The goal is a volume per atom of 12.53 Å³ for TiAlCu2 (Heusler), within 0.05 Å³, by adjusting the pressure. The runs below were done with LDA in CP2K 2026.2. Of all the settings one might want, only 0, 4, 8 and 16 GPa can actually be computed.

I started at 0 GPa, which gives 12.82 Å³. Here it helps to recall that pressure lowers the volume per atom. The value is currently too high, so the next run uses 8 GPa and gives 12.26 Å³. From a straight line through the two most recent results, the target should be at about 4.1 GPa. The run at 4 GPa, as close as possible to that, gives 12.52 Å³. That counts as a match for the target, and the search is finished after three runs.